For CaS (rock salt), we look for the pressure that brings the mean nearest-neighbour distance to 2.8415 Å, within 0.0010 Å. Each run uses PBE in VASP 6.6.1. We can only run calculations at 0, 0.5, 1 and 1.5 GPa, so those are the settings we have to work with.

The first run, at 0 GPa, gives 2.8582 Å. Right now we are too high. Here the physics helps: pressure usually brings the atoms closer together. That points us to 0.5 GPa, which gives 2.8501 Å. A straight line through the last two runs hits the target at about 1.03 GPa. The nearest setting we can use is 1 GPa, and it gives 2.8422 Å. We now hit 2.8415 Å within the tolerance, which finishes the search after three runs.

This table collects the runs described above, in the order we did them.

```
pressure (GPa)  mean nearest-neighbour distance (Å)
0                                            2.8582
0.5                                          2.8501
1                                            2.8422
```